Here we search for the strain along [100] under uniaxial stress that gives GaIn2P3 (Imm2) a mean nearest-neighbour distance of 2.407 Å, to within 0.001 Å. The calculations are done with LDA, using VASP 6.6.1. It helps to know from the start that runs are possible only at -0.75, 0, +0.75 and +1.5 % and at no setting in between.

The first run, at 0 %, gives 2.401 Å. The value so far is too low. We know that stretching a crystal usually moves its atoms apart, so the next setting should lie on the side this points to. We try +0.75 %, which gives 2.404 Å. If we draw a straight line through the last two results, it meets the target at roughly +1.50 %. We take the closest available setting, +1.5 %, and get 2.407 Å. That result lies within the tolerance, and we can stop here. The search took three runs.

It helps to see all the runs side by side, so they are summarized below in the order in which they were done.

| strain (%) | mean nearest-neighbour distance (Å) |
|---|---|
| 0 | 2.401 |
| 0.75 | 2.404 |
| 1.5 | 2.407 |